### Which value of the strain along [11-20] under uniaxial stress gives Mg2GeSnO6 (R3) the required minimum direct gap

Let us find the strain along [11-20] under uniaxial stress at which Mg2GeSnO6 (R3) reaches a minimum direct gap of 3.786 eV, to within 0.008 eV. We try settings one at a time, calculating each with VASP at the r2SCAN+rVV10 level. The structures used here were relaxed beforehand with PBE. The available settings are limited to -1, 0, +1 and +2 %.

As a starting point we take 0 %, which gives 3.752 eV. The value is below the target, but a single run does not show the direction. A second run at +1 % gives 3.693 eV. A linear estimate from the last two runs puts the target at roughly −0.6 %. The nearest setting we can use is −1 %, which gives 3.780 eV. This meets the target of 3.786 eV within the tolerance, which took three runs in all.